The minimum direct gap of MoSeS (Pnma) as a function of number of layers

The question considered here is the number of layers at which MoSeS (Pnma) attains a minimum direct gap of 1.68 eV, with a tolerance of 0.01 eV. Calculations with r2SCAN+D3(BJ), carried out in VASP 6.6.1, are used to answer it. Calculations are available only at 1, 2, 3 and 4 layers.

The first run, at 3 layers, gives 1.62 eV. The value is too low, and one run alone does not indicate the direction of change. A second run at 2 layers is therefore made, giving 1.64 eV. The direction of the last step was correct, but its size was not sufficient. A run further on, at 1 layer, yields 1.68 eV. This satisfies the tolerance. The search therefore ends, having required three runs in total.